The goal here is to find the strain along [001] under uniaxial stress at which Si3N4 (I-43d) has a volume per atom of 9.76 Å³, within 0.01 Å³. We answer this with MACE-MPA-0, using MACE. Keep in mind that the settings are fixed in advance. Only -3, -1.5, 0, +1.5 and +3 % can be used.

As a starting point, we take +3 %. The result is 9.84 Å³. At this point the value is too high. It is known that stretching a crystal usually gives it more volume, so the search moves to 0 %. The result there is 9.75 Å³. With this result close enough to 9.76 Å³, the search ends after two runs.